What we set out to find was the strain along [1-100] under uniaxial stress that brought the maximum zone-centre phonon frequency without LO shift of WSeS (P-3m1) to 421.22 cm⁻¹ within 0.50 cm⁻¹, using GFN1-xTB calculations in tblite. Only the settings -2.4, -1.2, 0, +1.2 and +2.4 % are admissible for the calculations.

Our first try was at 0 %, which came out at 425.85 cm⁻¹. The value was above the target, but a single point did not show the direction, so we tried +1.2 % next and got 423.47 cm⁻¹. We drew a straight line through the last two points, which hit the target near +2.3 %. We ran at +2.4 %, the closest setting we had, and got 421.19 cm⁻¹. So we had hit the target within the tolerance and stopped.